The goal is a volume per atom of 17.131 Å³ for Mn3CuAu2Sn2 (Amm2), within 0.008 Å³. We look for the strain along [100] under uniaxial stress that gives it. The runs use PET-OMat-S in UPET. There are runs at -1, 0, +1 and +2 %. Those are the only settings we can use.

The search begins at 0 %, which gives 17.013 Å³.

Right now we are too low. From physics, stretching a crystal usually gives it more volume. So the next run should use +2 %. That run gives 17.126 Å³.

That is close enough to the target. The search took two runs.